The aim is to find the pressure that brings the Fermi velocity of LaY (WC type) to 3.3 ×10⁵ m/s, with a tolerance of 0.1 ×10⁵ m/s. Runs were done with LDA in Quantum ESPRESSO 7.5. The available settings are limited to 0, 2, 4 and 8 GPa.

Starting at 0 GPa, the result is 2.7 ×10⁵ m/s. A result that is too low at the edge of the range leaves only one direction open. Accordingly, 4 GPa was chosen next, giving 3.0 ×10⁵ m/s. A linear estimate from the last two runs puts the target at about 8.0 GPa. The closest setting available, 8 GPa, was used and gives 3.3 ×10⁵ m/s. The result is close enough to the target of 3.3 ×10⁵ m/s, and three runs were needed in total.